**Crystals that contain selenium with a prescribed transverse speed of sound**

Among 12 crystals that contain selenium, the one sought has a transverse speed of sound of 2.309 km/s, allowing 0.040 km/s. Its transverse speed of sound is obtained candidate by candidate with MACE-MPA-0+D3(BJ) in MACE. Below, the volume per atom of each candidate is given as found in earlier calculations.

```
candidate	structure	volume per atom (Å³)
CdSe	zinc blende	28.936
InSb3Te4Se2	Cm	29.592
Y4As2Se3	P-6m2	27.039
In2CdSe3S	P1	27.932
GaInCdSe4	I-4	27.042
HgSe	wurtzite	29.722
MgZn3CdSe5	R3m	24.602
ZnHgSe2	P6_3mc	25.968
Mg3SeO6	R-3	10.363
Mg3ZnSe4	P3m1	25.295
InAgSe2	P-4m2	27.826
NaLiIn2Se4	I-4	27.821
```

In earlier results for crystals that contain selenium, crystals whose volume per atom is larger mostly had a lower transverse speed of sound. The search follows this rule within the family.

For InAgSe2, the first candidate, the calculation gives 1.220 km/s. Since the result falls short of the target, MgZn3CdSe5 follows, its volume per atom being smaller at 24.602 Å³. The result is 1.967 km/s. The value is below the target. A candidate with a smaller volume per atom, Mg3SeO6 at 10.363 Å³, gives 4.400 km/s. Results so far, together with the search rule, put the volume per atom of the sought crystal between 10.363 Å³ and 24.602 Å³. Among the untried candidates, none lies in this range, so the search stops here after three runs. The closest value, 1.967 km/s, was that of MgZn3CdSe5.